Finding the pressure that gives Ba2SnO4 (I4/mmm) a chosen density

The aim is to find the pressure at which the density of Ba2SnO4 (I4/mmm) reaches 6.39 g/cm³, within 0.01 g/cm³. Calculations with PBEsol in CP2K answer this. Each calculation must use one of the settings 0, 1.5, 3 and 4.5 GPa. Settings outside this list are not available.

At 1.5 GPa, the result is 6.49 g/cm³.

It is known that pressure raises the density. With the current value too high, this fixes the side on which the next setting lies. The run at 0 GPa gave 6.39 g/cm³.

The target was 6.39 g/cm³, and this result lies within the tolerance. The search therefore ends.